Among 11 crystals of space group R3m that contain nitrogen, we seek one whose elastic constant C44 is 64.71 GPa within 2.00 GPa, calculating candidates one by one with MACE-MPA-0 in MACE.

Values of the formation energy, known from earlier calculations, are given for each candidate in the table below.

```
candidate     formation energy (eV/atom)
In5P4N                            -0.084
Y2ScGaN4                          -1.289
InBAsN                            -0.046
TiAlCN                            -0.829
Al4Ga4As3PN4                      -0.363
ZnSiN2                            -0.541
In5P3N2                            0.019
AlIn3SbN3                          0.018
Zr2Hf2N3                          -1.517
ZrTaSiN                           -0.767
AlB4PN4                           -0.685
```

Among crystals of space group R3m that contain nitrogen, a higher formation energy mostly goes with a lower elastic constant C44, according to earlier results. The search uses this trend to pick the next candidate. For In5P4N, the first candidate, the result is 24.83 GPa. This is too low, so a crystal with a lower formation energy is next: ZrTaSiN, with -0.767 eV/atom. It gives 63.48 GPa. This crystal meets the target of 64.71 GPa, so the search ends after two runs.